The question: which of 11 crystals of three elements has a maximum zone-centre phonon frequency without LO shift of 599.8 cm⁻¹, within 20.0 cm⁻¹? The maximum zone-centre phonon frequency without LO shift is calculated with PET-OMAD-S in UPET, for one candidate at a time. From earlier calculations we have the volume per atom of all candidates. The table lists them.

| candidate | volume per atom (Å³) |
|---|---|
| AlCu2Ru (Heusler) | 12.47 |
| K4PbTe3 (I4/mcm) | 35.42 |
| Nb3WMo3 (R3m) | 16.75 |
| Sn8Te7S (Pmmm) | 30.06 |
| TiVGe2 (Cmmm) | 14.73 |
| CsLuS2 (R-3m) | 26.87 |
| LiMg4As3 (P-6m2) | 21.25 |
| Cu2AgSn (Pmn2_1) | 15.29 |
| Nb7MoN8 (Pmmm) | 10.43 |
| TaNbN2 (P4/mmm) | 10.48 |
| NiW2B2 (Immm) | 10.18 |

We use a rule from earlier results for crystals of three elements. A larger volume per atom usually comes with a lower maximum zone-centre phonon frequency without LO shift. This guides the choice.

First up is LiMg4As3, with a result of 494.0 cm⁻¹. Too low. The next candidate should have a smaller volume per atom. We take Nb3WMo3 (16.75 Å³), which gives 233.1 cm⁻¹. Nb3WMo3 does not follow the rule of thumb. Its result is further from the target. Other things besides the volume per atom matter, so we press on. A smaller volume per atom should bring the value up. So we try NiW2B2, at 10.18 Å³. The result is 665.9 cm⁻¹. Drawing a straight line through the last two results suggests a volume per atom of about 11.18 Å³. Next is TaNbN2, which comes nearest with 10.48 Å³. It returns 518.5 cm⁻¹. The value falls short. We choose Nb7MoN8 next, since its volume per atom, 10.43 Å³, is smaller. It gives 610.1 cm⁻¹. That matches 599.8 cm⁻¹. The search ends after five runs.